### A search through crystals of space group P4mm for a given minimum direct gap

There are 14 crystals of space group P4mm to choose from. We look for one with a minimum direct gap of 1.2 eV, within 0.1 eV. The minimum direct gap is calculated with r2SCAN+rVV10 in VASP, one candidate at a time.

The formation energy of each candidate was calculated earlier. The next table gives these values.

| candidate | formation energy (eV/atom) |
|---|---|
| CdSnO2 | -1.168 |
| LiGaO2 | -1.748 |
| GeSn3O4 | -1.368 |
| BaTiO3 | -3.534 |
| CaZnSn2O4 | -1.802 |
| MgCdGe2O4 | -1.419 |
| GePbSe2 | -0.229 |
| MgCdPb2O4 | -1.534 |
| MgCdSn2O4 | -1.609 |
| SrSnBr2O2 | -1.917 |
| BaSrTi2O6 | -3.551 |
| Ba2TiPbO6 | -2.770 |
| GeSnS2 | -0.252 |
| ZnCdPb2O4 | -1.210 |

Earlier data on crystals of space group P4mm help here. In these, the minimum direct gap is mostly smaller where the formation energy is higher. This tells us which candidate to try.

The first candidate is MgCdSn2O4. Its minimum direct gap comes out as 1.5 eV. We are above the target. Next is ZnCdPb2O4, with a higher formation energy of -1.210 eV/atom. Its result is 1.9 eV. The result for ZnCdPb2O4 moved away from the target. This goes against the rule of thumb. So the formation energy is not all that counts. We continue the search. We are above the target. Next is GePbSe2, with a higher formation energy of -0.229 eV/atom. Its result is 0.9 eV. A linear estimate from the last two results points to a formation energy near -0.523 eV/atom. The closest remaining candidate is GeSnS2 (-0.252 eV/atom). The result is 0.6 eV. The value for GeSnS2 is further from the target than before. The formation energy alone does not decide the outcome. We keep searching. We are below the target. Next is CdSnO2, with a lower formation energy of -1.168 eV/atom. Its result is 1.2 eV. This crystal meets the tolerance. The search ends after five runs.